The search concerns 8 films with (11-20) faces, of which one with an ionisation energy of 3.93 eV (within 0.06 eV) is wanted. Each ionisation energy is calculated separately with revPBE+D3(BJ) in VASP 6.6.1. Structures relaxed previously with PBEsol were used for these calculations.

Values of the band gap, obtained in earlier calculations, are given for each candidate in the following table.

```json
[
  {"candidate": "AlAuTe2(11-20)", "crystal structure": "R3m", "film": "4.5 Å", "band gap (eV)": 2.0},
  {"candidate": "Ca2BrCl3(11-20)", "crystal structure": "P-6m2", "film": "9.4 Å", "band gap (eV)": 4.3},
  {"candidate": "Al4SbAsP2(11-20)", "crystal structure": "R3m", "film": "8.0 Å", "band gap (eV)": 0.9},
  {"candidate": "KHgSb(11-20)", "crystal structure": "P6_3/mmc", "film": "9.6 Å", "band gap (eV)": 0.8},
  {"candidate": "GaInN2(11-20)", "crystal structure": "P3m1", "film": "6.7 Å", "band gap (eV)": 1.0},
  {"candidate": "CaLiGaAs2(11-20)", "crystal structure": "P3m1", "film": "8.3 Å", "band gap (eV)": 0.7},
  {"candidate": "Li2AlAuAs2(11-20)", "crystal structure": "R3m", "film": "8.5 Å", "band gap (eV)": 0.6},
  {"candidate": "GaInP2(11-20)", "crystal structure": "P3m1", "film": "8.0 Å", "band gap (eV)": 1.7}
]
```

Among films with (11-20) faces, a higher ionisation energy is mostly seen where the band gap is larger, according to earlier results. This guides the selection. An ionisation energy of 6.03 eV is obtained for the first candidate, Ca2BrCl3(11-20). Too high a value is obtained, so the search moves to a smaller band gap. For GaInN2(11-20), with 1.0 eV, the result is 5.31 eV. Since the target has been exceeded, Li2AlAuAs2(11-20) is chosen for its smaller band gap of 0.6 eV, and it gives 3.95 eV. With this result, the search is concluded. This crystal meets the target.